Which of 10 crystals that contain platinum has a linear thermal expansion coefficient at 300 K of 7.6 ×10⁻⁶/K, within 0.6 ×10⁻⁶/K? We calculated the linear thermal expansion coefficient at 300 K with PBEsol in VASP, one candidate at a time. The bulk modulus of each candidate, known from earlier calculations, is listed in the following table.

```json
[
  {"candidate": "LaPt", "structure": "Cmcm", "bulk modulus (GPa)": 95.4},
  {"candidate": "Cs2PtC2", "structure": "P-3m1", "bulk modulus (GPa)": 38.2},
  {"candidate": "PtWMo2", "structure": "P4/mmm", "bulk modulus (GPa)": 300.5},
  {"candidate": "Sc3AuPt2", "structure": "P-3m1", "bulk modulus (GPa)": 138.6},
  {"candidate": "Rb2PtC2", "structure": "P-3m1", "bulk modulus (GPa)": 40.3},
  {"candidate": "PtAs2", "structure": "Pa-3", "bulk modulus (GPa)": 156.6},
  {"candidate": "Pt4TeS3", "structure": "I-42m", "bulk modulus (GPa)": 127.8},
  {"candidate": "TiPtSi", "structure": "Pnma", "bulk modulus (GPa)": 205.9},
  {"candidate": "PtRu", "structure": "P4/mmm", "bulk modulus (GPa)": 319.9},
  {"candidate": "PtSn2", "structure": "fluorite", "bulk modulus (GPa)": 108.0}
]
```

Among crystals that contain platinum, a higher bulk modulus has mostly been found together with a smaller linear thermal expansion coefficient at 300 K in earlier results, and the selection of candidates was guided accordingly.

The first candidate, Cs2PtC2, gives a linear thermal expansion coefficient at 300 K of 20.8 ×10⁻⁶/K.

With the value above the target, the search moved to TiPtSi, a crystal with a higher bulk modulus (205.9 GPa), which gives 7.6 ×10⁻⁶/K.

This agrees with the target of 7.6 ×10⁻⁶/K within the tolerance, so this crystal is the one sought, identified after two runs.